This search goes through 13 crystals that contain phosphorus one at a time, calculating the volume per atom with PBE+D3 in GPAW 26.7.0, until one reaches 23.556 Å³ within 0.600 Å³.

The mean atomic mass of every candidate is already known and is listed below.

| candidate | mean atomic mass (u) |
|---|---|
| In2SbP (P-4m2) | 96 |
| AlGa2In2P5 (Cm) | 55 |
| AlGa2In2As3P2 (Cm) | 68 |
| BP (zinc blende) | 21 |
| Si3P4 (P6_3/m) | 30 |
| InBPN (R3m) | 43 |
| Al2AsP (P3m1) | 40 |
| GaInP2 (R3m) | 62 |
| Al2InP3 (P3m1) | 44 |
| Al2GaP3 (Imm2) | 36 |
| In3SbP2 (P3m1) | 88 |
| Ga2In2SbP3 (Cmm2) | 73 |
| AlGaAsP (Pmc2_1) | 51 |

For crystals that contain phosphorus, earlier data show a larger volume per atom mostly accompanying a higher mean atomic mass. That trend informs which candidate comes next.

1. First up is AlGa2In2P5, which gives 22.647 Å³.
2. That is too low, so a crystal with a higher mean atomic mass is next: AlGa2In2As3P2, whose mean atomic mass is 68 u. It gives 24.201 Å³.
3. The last two results, joined by a straight line, point to a mean atomic mass of about 63 u. Running GaInP2 (62 u), the nearest remaining, gives 23.328 Å³.

This crystal meets the target of 23.556 Å³, so no further candidates need checking.